Searching films with (11-20) faces that contain sulfur for a wanted ionisation energy

The task was to find a crystal with an ionisation energy of 6.00 eV, within 0.07 eV, among 13 films with (11-20) faces that contain sulfur. Calculations used PBEsol in Quantum ESPRESSO, one crystal after another.

We started from earlier results. The table gives the band gap for each candidate.

| candidate | crystal structure | film | band gap (eV) |
|---|---|---|---|
| CdZnS2(11-20) | – | 8 Å, S at the surface | 2.1 |
| Cd2TeS(11-20) | – | 8 Å, Te at the surface | 1.8 |
| CdHgTeS(11-20) | P3m1 | 4.4 Å | 1.8 |
| Cd2Pb3Te2S3(11-20) | R3m | 4.2 Å | 1.7 |
| Zn5Se2S3(11-20) | R3m | 7.7 Å | 2.4 |
| Pb2TeS(11-20) | R-3m | 8.7 Å | 1.0 |
| Cd4As2S(11-20) | P3m1 | 11.1 Å | 0.5 |
| MgSnCS(11-20) | R3m | 3.8 Å | 0.9 |
| Zn3BeSeS3(11-20) | R3m | 3.8 Å | 3.1 |
| ZnBe3Se2S2(11-20) | R3m | 3.6 Å | 3.6 |
| MgZnHgS3(11-20) | P3m1 | 4.0 Å | 2.8 |
| GaCuSO(11-20) | P3m1 | 3.5 Å | 1.5 |
| SnPb4TeS4(11-20) | R3m | 4.2 Å | 1.4 |

We relied on a trend seen in films with (11-20) faces that contain sulfur. Where the band gap was larger, the ionisation energy was mostly higher too. The next candidate was picked on that basis.

ZnBe3Se2S2(11-20) was calculated first. The ionisation energy was 6.43 eV. Too high. The next candidate needed a smaller band gap. Zn3BeSeS3(11-20) had 3.1 eV and gave 6.21 eV. The linear estimate gave a band gap of about 2.6 eV. MgZnHgS3(11-20), at 2.8 eV, was the nearest candidate left. Its result was 6.35 eV. MgZnHgS3(11-20) moved the result away from the target, contrary to the rule. Other things besides band gap mattered. The search went on. Since that is too high, we pick Zn5Se2S3(11-20), whose band gap is smaller at 2.4 eV. Its result is 5.98 eV. This crystal met the target of 6.00 eV. The search ended.